The question is which share of In replaced by Ga brings the lattice parameter c of Al2In3Sb5 (Imm2) to 6.4667 Å, within 0.0100 Å. Calculations with PET-OMat-S in UPET 0.3.1 answer it. The set of possible settings is limited to 0, 33.3, 66.7 and 100 %.

The search starts at 66.7 %. The result is 6.2938 Å. That is too low. The direction is not yet clear, so a second run follows at 33.3 %. It gives 6.3807 Å.

A straight line through the last two results points to roughly 0 %. The next run uses 0 %, the nearest setting. It yields 6.4633 Å. The value falls inside the tolerance. The search took three runs in all.